We searched for the biaxial strain in the (001) plane at which Ge2OF2 (C2/m) had a volume per atom of 15.227 Å³, allowing a deviation of 0.020 Å³. All runs used vdW-DF-cx in SIESTA 5.4.2. We restricted ourselves to -1.5, -1, -0.5 and 0 %, because no calculations could be carried out at any other setting.

At 0 %, the first calculation gave 15.558 Å³. We were too high at this stage. Since stretching a crystal usually gives it more volume, we moved to -0.5 %, on the side that should correct this. That run gave 15.459 Å³.

The last two runs defined a straight line, which met the target at about -1.67 %. We chose -1.5 % as the nearest setting, and it gave 15.215 Å³. That result fell within the tolerance of the target, and we ended the search after three runs.